### Adjusting the biaxial strain in the (001) plane to obtain a target minimum direct gap for TaN (I4_1md)

The question addressed here was at which biaxial strain in the (001) plane the minimum direct gap of TaN (I4_1md) would equal 0.727 eV to within 0.020 eV. It was answered with PBEsol calculations in Quantum ESPRESSO 7.5. The grid of settings comprised -2, -1, 0, +1 and +2 % only.

The initial setting was 0 %, giving 0.854 eV. The value was too high. To establish which way to proceed, a second run was carried out at -1 %, with the result 0.968 eV. A straight line through the last two runs reached the target at about +1.1 %. The nearest available setting was +1 %, which gave 0.763 eV. The target had not yet been reached, although the last step went the right way, so the next run was made at +2 %, with the result 0.678 eV. The settings +1 % and +2 % are neighbours, and the target of 0.727 eV lay between their results. Neither result fell within the tolerance, so the search ended without a match. The closest was +1 % at 0.763 eV. A linear estimate between the two put the target near +1.4 %.